Using VASP and r2SCAN, we sought the biaxial strain in the (11-20) plane at which the mean nearest-neighbour distance of TiMo3N4 (P-6m2) comes to 2.1534 Å, with a tolerance of 0.0007 Å. The possible settings are 0, +1, +2 and +3 %, and no others.

First result: 2.1425 Å, at 0 %.

Because stretching a crystal usually moves its atoms apart, a result that is too low points to +2 %. That run gives 2.1534 Å. That matches 2.1534 Å within tolerance, so the search stops here, after two runs.